Reaching a target ionisation energy for In4AsP3 (P3m1) by adjusting the thickness of a film with (11-20) faces

Which thickness of a film with (11-20) faces gives In4AsP3 (P3m1) an ionisation energy of 5.319 eV? We accept any result within 0.010 eV. To find out, we run PBEsol calculations in the unnamed plane-wave code. Only the following settings can be chosen for a run: 4.2, 6.3, 8.4 and 10.5 Å.

At 6.3 Å, the first calculation yields 5.438 eV. This value is too high. One run does not tell us which way to go. So we make a second run at 4.2 Å, which gives 5.524 eV.

The direction was wrong. We switch to 8.4 Å, on the other side. This yields 5.322 eV. That is what we wanted. The target of 5.319 eV is reached within the tolerance, and the search ends after three runs.

The table below lists every run described above, in the order in which it was made.

| thickness (Å) | ionisation energy (eV) |
|---|---|
| 6.3 | 5.438 |
| 4.2 | 5.524 |
| 8.4 | 5.322 |